A series of PBE calculations in the unnamed code was undertaken to establish the pressure at which the volume per atom of MoSi2 (I4/mmm) lies within 0.08 Å³ of 13.39 Å³. Runs are possible at -2, -1, 0, 3, 7, 15, 30, 75 and 100 GPa and at no other settings.

The initial run was made at 30 GPa and produced 12.11 Å³.

Because pressure lowers the volume per atom, a value that is too low indicates which side of the range to pursue. The run at 3 GPa was chosen on that basis and yields 13.39 Å³.

This value agrees with the target of 13.39 Å³ within the tolerance, and the search ends here.